We want to find, among 10 crystals that contain oxygen, a crystal with a minimum direct gap of 4.1 eV, allowing 0.1 eV either way. The minimum direct gap is calculated one candidate after another with HSE06 in VASP. We start from what earlier calculations have already established, namely the mean nearest-neighbour distance of each candidate, given in the table that follows.

```
candidate,structure,mean nearest-neighbour distance (Å)
AlBiO3,R-3c,1.999
Cs2Rb2Br2O,I4/mmm,2.971
HfTiO4,I-4m2,1.974
Ba2MgO3,P-3m1,2.517
ZnSnO3,I4/mcm,2.056
AlHgNO,Pmma,1.861
AlCuO2,R-3m,1.877
Mg2GeO4,I-42d,1.815
MgCdO2,R3m,2.025
Li3VO4,I-42m,1.806
```

For crystals that contain oxygen, earlier results indicate that mean nearest-neighbour distance and minimum direct gap mostly run against each other. A larger mean nearest-neighbour distance tends to mean a smaller value of minimum direct gap, and we let this steer the search.

The search opens with MgCdO2, whose minimum direct gap is 2.2 eV. That falls short, so we pick a candidate with a smaller mean nearest-neighbour distance, namely Li3VO4 (1.806 Å), which yields 5.9 eV. Joining the last two results by a straight line, we expect the target near a mean nearest-neighbour distance of 1.913 Å. The closest remaining candidate is AlCuO2, at 1.877 Å, which yields 4.0 eV. This is the crystal we were looking for, and it took three runs to find it.